The question is at which biaxial strain in the (010) plane the density of AlGa2InO6 (Cm) comes to 5.480 g/cm³, within 0.010 g/cm³. It was answered by calculations with MACE-MPA-0 using MACE 0.3.16. Runs are restricted to the settings -1, 0, +1 and +2 %.

The first run, at 0 %, gave 5.404 g/cm³.

The result up to this point was too low. This, together with the fact that stretching a crystal usually lowers its density, led to -1 % being calculated next, and 5.479 g/cm³ was obtained. The target of 5.480 g/cm³ was thus met within the tolerance, and no further runs were made.